## Finding the pressure that gives KTaO3 (cubic perovskite) a target volume per atom

I searched for the pressure at which the volume per atom of KTaO3 (cubic perovskite) comes to 12.068 Å³, with a tolerance of 0.020 Å³, running LDA in GPAW 26.7.0. The only settings I can do runs at are 0, 2, 4 and 6 GPa.

I started at 6 GPa and got 11.978 Å³.

At this point the value is too low. Since pressure lowers the volume per atom, I moved to 4 GPa, which gave 12.078 Å³.

Since this is within the tolerance, I ended the search here.

For exactly 12.068 Å³, interpolation between the runs gives about 4.20 GPa.